**Matching a desired density within a set of crystals of space group P-4m2 that contain carbon**

The question here is which of 11 crystals of space group P-4m2 that contain carbon has a density of 4.743 g/cm³, within 0.200 g/cm³. The density is calculated with r2SCAN in the unnamed plane-wave code, one candidate at a time.

Below we list the mean atomic mass of all candidates, which is already known.

```
candidate,mean atomic mass (u)
Ti3C2F,31.10
Sc2Pd3Ru3C2,73.64
SiC3,16.03
WGeC2,70.12
NbSiC2,36.25
TiWC2,63.93
VSiC2,25.76
Si2GeC,35.20
GePb2C,124.76
TiSiC2,24.99
ZrTaC2,74.05
```

Earlier results help here. Among crystals of space group P-4m2 that contain carbon, those whose mean atomic mass is higher mostly have a density that is higher, and this guides the choice.

The first candidate is TiWC2, and its density comes out as 8.227 g/cm³.

This is too high, so we turn to a crystal with a lower mean atomic mass: SiC3, with 16.03 u. It gives 3.329 g/cm³.

Joining the two most recent results by a straight line, the target should lie at a mean atomic mass of roughly 29.86 u. We therefore try Ti3C2F (31.10 u) and obtain 4.473 g/cm³.

Following a straight line through the previous two results leads to a mean atomic mass of about 34.66 u, so the next candidate is Si2GeC, at 35.20 u. It gives 3.877 g/cm³.

The result for Si2GeC moved away from the target, against the rule of thumb, so the mean atomic mass is evidently not all that matters. Since the result is too low, we move to NbSiC2, whose mean atomic mass of 36.25 u is higher. Its result is 4.864 g/cm³.

The result agrees with 4.743 g/cm³ within the tolerance, so this is the crystal that was sought.